Calculations with WC in FLEUR search 13 crystals of space group Cmmm for a Fermi velocity of 3.0 ×10⁵ m/s, within 0.2 ×10⁵ m/s. One candidate is calculated at a time. The crystal structures had been relaxed with PBEsol before these calculations. The mean atomic mass is already available for each candidate. It is shown in the table.

| candidate | mean atomic mass (u) |
|---|---|
| TaW3 | 183.12 |
| TiNbSi2 | 49.24 |
| VW3 | 150.62 |
| NbAg | 100.39 |
| TiNb | 70.39 |
| Fe3Co | 56.62 |
| TiNbGe2 | 71.51 |
| TaNb | 136.93 |
| HfTa3 | 180.33 |
| AlW | 105.41 |
| CoCu3 | 62.39 |
| TaMo | 138.45 |
| TaMo3 | 117.20 |

Earlier results for crystals of space group Cmmm show that those with a higher mean atomic mass mostly have a higher Fermi velocity. This trend guided the choice of candidates.

TaNb is calculated first. Its Fermi velocity comes out as 5.4 ×10⁵ m/s. The result is too high. The next crystal, TiNbGe2, has a lower mean atomic mass of 71.51 u. It yields 4.0 ×10⁵ m/s. The result is above the target. So the next candidate has a lower mean atomic mass: Fe3Co, at 56.62 u. It gives 3.1 ×10⁵ m/s. This crystal is therefore the one sought.